The task is to find a band gap of 1.84 eV, within 0.10 eV, among 9 crystals of three elements. Candidates are calculated one at a time using r2SCAN in VASP. The table lists the mean nearest-neighbour distance for each candidate, taken from earlier calculations.

\begin{tabular}{lrr}
\hline
candidate & structure & mean nearest-neighbour distance (Å) \\
\hline
V5CrSi2 & P-4m2 & 2.39 \\
Hf3Nb2Se10 & I4/mmm & 2.79 \\
BaTiO3 & P3m1 & 2.12 \\
In2TeSe & Fmmm & 2.90 \\
Si3SnO8 & Pmmm & 1.80 \\
Ba2ZrO4 & I4/mmm & 2.26 \\
WSnO4 & Pnna & 1.90 \\
Tl3SbBr6 & Fm-3m & 3.08 \\
SrCu2As2 & I4/mmm & 2.63 \\
\hline
\end{tabular}

The choice is guided by earlier results for crystals of three elements: where the mean nearest-neighbour distance is larger, the band gap is mostly smaller. The calculation for Ba2ZrO4, the first candidate, yields a band gap of 3.60 eV. Too high. The next choice is Hf3Nb2Se10, whose mean nearest-neighbour distance of 2.79 Å is larger, and its result is 0.00 eV. A linear estimate from the last two results gives a mean nearest-neighbour distance of about 2.52 Å. The closest remaining candidate is SrCu2As2, at 2.63 Å, which yields 0.00 eV. To raise the value, the next candidate has a smaller mean nearest-neighbour distance. This is V5CrSi2 at 2.39 Å, giving 0.00 eV. The search ends without a match. From the results so far and the rule that guided the search, the wanted crystal should have a mean nearest-neighbour distance between 2.26 Å and 2.39 Å, but none of the untried candidates lies in that range. The closest result was that of Ba2ZrO4, at 3.60 eV.